The target is a density of 5.12 g/cm³ for SbSBr (Pnma), with a tolerance of 0.02 g/cm³. Runs with PBE+D3(BJ) in VASP 6.6.1 are made at different values of the biaxial strain in the (010) plane until it is met. Calculations are available only at -2, -1, 0, +1 and +2 %.

A first run at 0 % gives 4.97 g/cm³. The value so far is too low. It is known that stretching a crystal usually lowers its density. The next run therefore uses -2 %, which gives 5.12 g/cm³. The result lies within the tolerance. The setting -2 % gives 5.12 g/cm³, which meets the target of 5.12 g/cm³. In all, two runs were needed.